This search looks for the share of P replaced by As that gives ZnSiP2 (I-42d) a band gap of 4.09 eV, within 0.01 eV. All runs use r2SCAN50 in the unnamed code. These calculations start from structures that had already been relaxed with r2SCAN. Only a fixed set of settings is available for runs, namely 0, 25, 50, 75 and 100 %.

At 75 %, the first calculation gives 3.83 eV. The value is too low, but one run does not show the direction. We try 50 % next and get 3.94 eV.

From a straight line through the last two points, the target should be at roughly 16 %. At 25 %, the nearest setting, we get 3.98 eV. The last step went the right way but not far enough, so we go further, to 0 %. It gives 4.09 eV. That lands within the tolerance, so we are done after four runs.